At which strain along [100] under uniaxial stress does the volume per atom of Ga2In2SbP3 (Amm2) come to 24.926 Å³? The tolerance is 0.020 Å³. Runs are done with r2SCAN in VASP 6.6.1. The choice is limited to -2.4, -1.6, -0.8 and 0 %. Runs at other settings are not possible.

At 0 %, the first calculation gives 25.033 Å³. Current value: too high. Since stretching a crystal usually gives it more volume, the search moves toward -1.6 %. The run at -1.6 % gives 24.824 Å³. A straight line through the last two runs reaches the target at about -0.82 %. The nearest available setting is -0.8 %. It gives 24.931 Å³. The target was 24.926 Å³. This result is within the tolerance. No further runs are needed.